## Setting the electron affinity of GaAlN2 (P3m1) by varying the thickness of a film with (11-20) faces

The aim of this part is to find the thickness of a film with (11-20) faces at which the electron affinity of GaAlN2 (P3m1) reaches 3.65 eV, to within 0.01 eV, using PBE calculations in CP2K 2026.2. Only the settings 4.8, 6.3, 7.9 and 9.5 Å were available for the runs.

The search begins at 4.8 Å, where the result is 3.93 eV.

Run one used an end setting and came out too high. That leaves settings on one side only. Next is 6.3 Å, which gives 3.68 eV.

The previous step went the right way without getting far enough, and so the next run at 7.9 Å, further on, gives 3.65 eV.

This meets the target: at 7.9 Å the result is 3.65 eV, after three runs in total.

Every run described in this section appears in the table below, ordered from first to last.

| thickness (Å) | electron affinity (eV) |
|---|---|
| 4.8 | 3.93 |
| 6.3 | 3.68 |
| 7.9 | 3.65 |